Share of O replaced by C and the lattice parameter c of PbO2 (rutile)

Search for the share of O replaced by C that brings the lattice parameter c of PbO2 (rutile) to 3.397 Å, within 0.002 Å. The values are calculated with N12 in VASP. Runs can be made only at 0, 3.12, 6.25 and 12.5 %. Settings in between cannot be run.

At 12.5 %, the first run gives 3.440 Å. The first run used a setting at one end of the range. Its result was too high. Only settings on one side remain. The next run uses 3.12 % and gives 3.411 Å. Right direction, too short a step. So 0 % is next. Result: 3.398 Å. That meets the tolerance, and the search stops after three runs.